## Finding the share of Al replaced by Ga at which AlN (wurtzite) reaches a target band gap

Calculations with LDA in GPAW are used to determine the share of Al replaced by Ga at which the band gap of AlN (wurtzite) equals 2.15 eV, within a tolerance of 0.10 eV. Structural relaxation was carried out beforehand, with r2SCAN. The setup permits calculations at 0, 25, 50, 87.5 and 100 %, and no other values can be chosen.

A first calculation is made at 25 %. The result is 3.65 eV. The value is above the target, and one run alone does not indicate the direction of change. A second run at 0 % gives 4.30 eV. A linear estimate from the last two runs places the target near 83 %. We therefore run at 87.5 %, the closest setting available, and obtain 2.35 eV. The last two runs suggest, by a linear estimate, a setting of about 96 %. The closest one available is 100 %, and it yields 2.09 eV. Since this is within the tolerance, the search is complete.

All of the runs discussed so far are collected in the following table, in the order of execution.

```
share replaced (%)  band gap (eV)
25                           3.65
0                            4.30
87.5                         2.35
100                          2.09
```